The question is at which share of Ca replaced by Sr the mean nearest-neighbour distance of Ca (fcc) reaches 4.16 Å, within 0.02 Å. Calculations with PBE in Quantum ESPRESSO answer it. Runs could be performed at 0, 25, 50, 75 and 100 % and at no other settings.

Starting at 0 %, the result is 3.91 Å. The value from the first run, made at an extreme setting, lies below the target. With the search thus confined to one side, 25 % follows and gives 4.00 Å. Drawn through the last two runs, a straight line meets the target at about 69 %. The next run is at 75 %, the nearest setting, and gives 4.17 Å. This lies within the tolerance, and the search ends after three runs.